## Screening crystals of space group R3m for a wanted maximum zone-centre phonon frequency without LO shift

Among 13 crystals of space group R3m, which one has a maximum zone-centre phonon frequency without LO shift of 379.77 cm⁻¹, within 20.00 cm⁻¹? We calculate the maximum zone-centre phonon frequency without LO shift one candidate at a time with LDA in SIESTA 5.4.2. The earlier calculations give us the bulk modulus of every candidate, as the table shows:

| candidate | bulk modulus (GPa) |
|---|---|
| ZnGeN2 | 172 |
| AlBAsN | 156 |
| GaInS2 | 37 |
| CuPbTeS | 53 |
| ReSeS | 59 |
| ZrMoCN | 310 |
| Mg2PBr | 33 |
| Mg2AsBr | 30 |
| ReTeS | 65 |
| NiPtTe2 | 75 |
| Mg2SbBr | 24 |
| Al2AsP | 80 |
| Zn2HgS3 | 74 |

For crystals of space group R3m, earlier results show that the bulk modulus and the maximum zone-centre phonon frequency without LO shift mostly rise together, with a higher bulk modulus going along with a higher maximum zone-centre phonon frequency without LO shift, and that guides the search.

We start with Mg2SbBr, and its maximum zone-centre phonon frequency without LO shift comes out as 295.69 cm⁻¹. The value is too low. The next choice is therefore CuPbTeS, which has a higher bulk modulus of 53 GPa, and its result is 334.02 cm⁻¹. Drawing a straight line through the last two points, the target should sit near a bulk modulus of 88 GPa. The closest remaining candidate is Al2AsP, at 80 GPa, which gives 427.41 cm⁻¹. Following a straight line through the last two results lands at a bulk modulus near 66 GPa. ReTeS, at 65 GPa, is the nearest remaining match, and it gives 384.72 cm⁻¹. So ReTeS is our answer, at 384.72 cm⁻¹ against a target of 379.77 cm⁻¹, found in four runs.